At which biaxial strain in the (001) plane does the maximum zone-centre phonon frequency without LO shift of ZrPtSi (Pnma) come to 378.8 cm⁻¹, within 1.0 cm⁻¹? This is determined below with PBEsol in the unnamed code. The settings considered here are restricted to -3, -1.5, 0, +1.5 and +3 %.

The first run, at 0 %, yields 384.3 cm⁻¹. This value is too high, and a single run does not show in which direction to proceed, so a second run is made at -1.5 %. It gives 390.6 cm⁻¹. A linear estimate from the last two runs places the target near +1.3 %. The closest setting available is +1.5 %, and it yields 379.4 cm⁻¹. The result is therefore sufficiently close to the target of 378.8 cm⁻¹, and no further runs were needed.